### Search over share of Zr replaced by V for a specified lattice parameter a of ZrN (rock salt)

The aim is to establish, by PBEsol calculations in VASP, the share of Zr replaced by V at which the lattice parameter a of ZrN (rock salt) equals 4.29 Å to within 0.03 Å. Only the settings 0, 25, 50, 75 and 100 % are available for calculation.

At 75 % the result is 4.23 Å. The value is below the target. With only one point the direction is unknown, so we tried 100 %, which gives 4.08 Å.

Wrong direction: the next run was therefore at 25 %, on the opposite side, and gives 4.48 Å. Drawing a straight line through the two most recent results puts the target near 61 %. At 50 %, the closest available setting, the result is 4.36 Å. The bracketing settings 50 % and 75 % are neighbours, and neither brings the result within tolerance of the target, which is 4.29 Å. Of the two, 75 % is closer, at 4.23 Å. A linear fit between them meets the target at approximately 63 %.